Target strain normal to the plane for Ba2TiVS6 (P-3m1): a search over biaxial strain in the (0001) plane

The question addressed is which biaxial strain in the (0001) plane gives Ba2TiVS6 (P-3m1) a strain normal to the plane of -0.31 % to within 0.07 %. The answer comes from a series of PBE calculations in VASP. Runs are possible only at the following settings: -2, -1, +1 and +2 %.

The initial run is made at -1 % and returns 0.36 %. It is known that a crystal that is stretched in a plane usually gets thinner across it. With the value so far too high, the workflow continues on the side this indicates and calculates +2 %, which yields -0.66 %. A straight line through the last two runs reaches the target at about +1.0 %. The nearest available setting is +1 %, which gives -0.34 %. The value is close enough to the target, and the workflow ends the search at this point.